At which pressure does the volume per atom of Si2GeO6 (C222) come to 14.89 Å³, within 0.05 Å³? This was determined from rigid-ion Morse calculations in LAMMPS. Only the settings 0, 3, 6 and 9 GPa are accessible in the present set of runs.

The first run, at 9 GPa, gives 13.97 Å³. At this stage the result was too low. It is known that pressure lowers the volume per atom, so 6 GPa was chosen next, giving 14.25 Å³. A straight line through the last two runs reaches the target at about −0.9 GPa. The nearest available setting, 0 GPa, gives 14.89 Å³. No further settings were tried, as this value falls within the tolerance. The search thus required three runs.